# The volume per atom of Mg2WB6 (P6/mmm) as a function of the biaxial strain in the (0001) plane

We determine, through calculations with PBEsol in VASP, the biaxial strain in the (0001) plane at which the volume per atom of Mg2WB6 (P6/mmm) equals 9.30 Å³ within 0.02 Å³. Only the settings -1, 0, +1 and +2 % were available for the calculations, and any answer must be drawn from them.

Starting at 0 %, the calculation returns 9.15 Å³.

The value so far was too low. Because stretching a crystal usually gives it more volume, the next run used +1 %, which gave 9.31 Å³.

After two runs, the setting +1 % gives 9.31 Å³, which meets the target of 9.30 Å³.